**Si (diamond): setting the bulk modulus with the share of Si replaced by C**

The question here is at which share of Si replaced by C the bulk modulus of Si (diamond) reaches 301.7 GPa, within 20.0 GPa. We answer it with PBEsol calculations in VASP. The available settings are limited to 0, 25, 62.5, 87.5 and 100 %.

We start at 62.5 % and get 249.6 GPa.

That is too low, and a single run doesn't tell us which way to go, so a second run is made at 87.5 %. It gives 348.9 GPa. Neither 62.5 % nor 87.5 %, which are neighbours among the settings, gives a result within the tolerance, although the target of 301.7 GPa lies between their results. The closest is 87.5 %, with 348.9 GPa. A straight line between the two points reaches the target at about 76 %.